We search for the strain along [0001] under uniaxial stress that brings the mean nearest-neighbour distance of GaAlAs2 (P3m1) to 2.4594 Å. The tolerance is 0.0005 Å. All runs use revTPSS in VASP. Runs are possible only at 0, +1.2, +2.4 and +3.6 %.

A run at 0 % comes first. It gives 2.4563 Å. So far the result is too low. Since stretching a crystal usually moves its atoms apart, the next run uses +2.4 %. The result is 2.4624 Å. A linear estimate from the last two runs points to about +1.2 %. We run at +1.2 %, the closest setting available. The result is 2.4592 Å. This result meets the target. The search stops after three runs.